At which biaxial strain in the (010) plane does HfSnPb2O6 (Pmm2) have an in-plane stress of 2.9 GPa? A deviation of up to 0.5 GPa is accepted. The search uses r2SCAN calculations run in VASP 6.6.1. No runs can be made at settings other than -2, -1, +1 and +2 %.

A first run at −2 % gives −5.9 GPa. The current value is too low. It is known that more stretching needs more tensile stress. The next setting is chosen on that basis. The run uses −1 %. It gives −2.8 GPa.

A straight line through the last two runs reaches the target at about +0.8 %. The nearest available setting is +1 %. It gives 2.6 GPa. This lies within the tolerance. The search ends after three runs.